# Uniaxial stress of Si5Ge3Sn2 (R3m) as a function of strain along [0001] under uniaxial stress

Search log for Si5Ge3Sn2 (R3m): which strain along [0001] under uniaxial stress gives a uniaxial stress of -2.3 GPa, with a tolerance of 0.3 GPa? Each point is a PET-MAD-S 1.6 calculation in UPET. Only -2.4, -1.2, +1.2 and +2.4 % are available as settings for the runs.

At +1.2 %, the first calculation returns 1.6 GPa. Current result is too high, and more stretching needs more tensile stress. That points to -1.2 %, which comes out at -1.4 GPa. The target should fall at about -1.9 %, going by a straight line through the last two runs. -2.4 % is the nearest available choice and gives -2.9 GPa. Search ends without a match. The target of -2.3 GPa lies between the results for -2.4 % and -1.2 %, which are neighbouring settings, but neither is within tolerance. Closest is -2.4 % at -2.9 GPa. A straight line between the two results reaches the target at about -1.9 %.